This section records a search for the biaxial strain in the (0001) plane at which the mean nearest-neighbour distance of Ge3N4 (P31c) equals 1.820 Å to within 0.001 Å. All runs used LDA in VASP 6.6.1. My runs can be set up at -0.5, 0, +0.5 and +1 % and nowhere else.

A first calculation at 0 % gives 1.823 Å. The current value is too high. From physics, stretching a crystal usually moves its atoms apart. The next setting is therefore -0.5 %, and there the value is 1.820 Å. That result lies close enough to the target of 1.820 Å, and the search stops after two runs.